Calculations with PBE in SIESTA are used to find the pressure at which MgSe (wurtzite) has a change in volume per atom of -6.0 %, within 0.4 %. The set of permitted settings is limited to 1.5, 3, 4.5 and 6 GPa.

The first run, at 6 GPa, gives -10.4 %.
With the first run at an end of the range and its value too low, only one direction is left to explore. The workflow continues with 4.5 GPa: -8.2 %.
Drawing a straight line through the last two results puts the target near 3.0 GPa. The next run uses 3 GPa and gives -5.8 %.
That lies within the tolerance, which ends the search.